Screening films with (10-10) faces for a target electron affinity

In this exercise we look among 11 films with (10-10) faces for one with an electron affinity of 3.35 eV, within 0.08 eV. The electron affinity is calculated for one candidate at a time with PBE0@PBE in GPAW. The structures entering these calculations come from an earlier relaxation with PBEsol. Before starting, we gather the band gap of each candidate from earlier calculations in the following table.

```
candidate,crystal structure,film,band gap (eV)
BeO(10-10),wurtzite,7.0 Å,7.97
AlP(10-10),wurtzite,16.7 Å,3.21
CdS(10-10),wurtzite,3.6 Å,3.66
GaSb(10-10),–,"8 Å, Sb at the surface",1.74
CdSe(10-10),–,"15 Å, Se at the surface",2.47
AlSb(10-10),wurtzite,3.8 Å,3.25
GaIn3N4(10-10),–,"12 Å, Ga at the surface",1.47
Ga2InN3(10-10),–,"8 Å, In at the surface",1.93
NaS(10-10),P-62m,11.0 Å,2.15
AlN(10-10),wurtzite,13.5 Å,4.74
Pb3Te2Se(10-10),P-3m1,15.5 Å,1.55
```

Among films with (10-10) faces, earlier results show that the electron affinity is mostly smaller when the band gap is larger, which gives us a sensible order in which to test the candidates. We begin the search with CdSe(10-10), obtaining an electron affinity of 4.13 eV. Since we are above the target, the next candidate should have a larger band gap. We choose CdS(10-10), whose band gap is 3.66 eV, and get 3.07 eV. From the last two results, a linear estimate gives a band gap of roughly 3.35 eV. Among the candidates left, AlSb(10-10) is nearest with 3.25 eV. The result is 2.70 eV. The rule of thumb fails for AlSb(10-10), whose result lies further from the target than before. The band gap alone does not settle the matter, and we carry on. Because the value is below the target, we look for a smaller band gap and take AlP(10-10) (3.21 eV). Its result is 3.30 eV. This is the crystal we wanted, found after four runs.